Using PET-OMat-S in UPET 0.3.1, I looked for the strain along [001] under uniaxial stress that brings the uniaxial stress of Ti3PtSi4 (Pm) to -1.325 GPa, to within 0.200 GPa. I should say that runs are possible at -2, -1, +1 and +2 % and at nothing in between.

The first run was at -1 %, with a result of -0.652 GPa. Up to now the value is too high. It is known that more stretching needs more tensile stress. Following that, the search moves on to -2 %, where the result is -1.335 GPa. This result is close enough to -1.325 GPa, so no further runs are needed. The search took two runs in total.